Which of 11 crystals of space group R3m that contain carbon has a density of 4.931 g/cm³, within 0.200 g/cm³? To find out, I calculated the density of the candidates one at a time with PET-OMat-S in UPET. For all candidates the mean atomic mass was already available, as follows:

| candidate | mean atomic mass (u) |
|---|---|
| Nb2Si3Sn2C3 | 54 |
| HfAlSiC | 61 |
| Nb2GaC | 67 |
| K4ZnSeC | 45 |
| HfNb2CrC4 | 58 |
| Ti4VCN4 | 31 |
| V2AlC | 35 |
| TiNbPC | 46 |
| Ti3V2C2N3 | 31 |
| Si3C2 | 22 |
| ZrNbSiC | 56 |

The search was guided by a trend seen in earlier results for crystals of space group R3m that contain carbon, namely that a higher mean atomic mass mostly comes with a higher density.

The first candidate was ZrNbSiC, for which the density came out as 6.085 g/cm³. To bring the value down, the next crystal needed a lower mean atomic mass. I took TiNbPC, with 46 u, and the result was 5.706 g/cm³. The last two results, taken on a straight line, point to a mean atomic mass of about 26 u. With 22 u, Si3C2 comes nearest of the remaining candidates, and its result was 3.053 g/cm³. On a straight line through the two latest results, the target corresponds to a mean atomic mass of about 39 u. Among the remaining crystals, V2AlC is closest at 35 u. It gave 4.861 g/cm³. This crystal is therefore the one sought, found after four runs.